### Locating the biaxial strain in the (0001) plane at which TiCr3Mo4N8 (P3m1) attains a prescribed volume per atom

For TiCr3Mo4N8 (P3m1), the aim is to find the biaxial strain in the (0001) plane at which the volume per atom comes to 8.87 Å³ within 0.03 Å³. Calculations with MACE-MPA-0, carried out in MACE 0.3.16, settle the matter. It should be kept in mind that the available settings are restricted to -4.5, -3, -1.5 and 0 %, and no calculation can be performed between or beyond them.

At 0 %, the starting point, the result is 9.43 Å³. It is known that stretching a crystal usually gives it more volume. With the current value too high, this fixes the side on which the search must continue, and the run with −1.5 % returned 9.24 Å³.

Taking the last two results as lying on a straight line gives an estimate of about −4.4 % for the target. The closest setting available is −4.5 %, where the calculation gives 8.86 Å³. With this value inside the tolerance, the search comes to an end.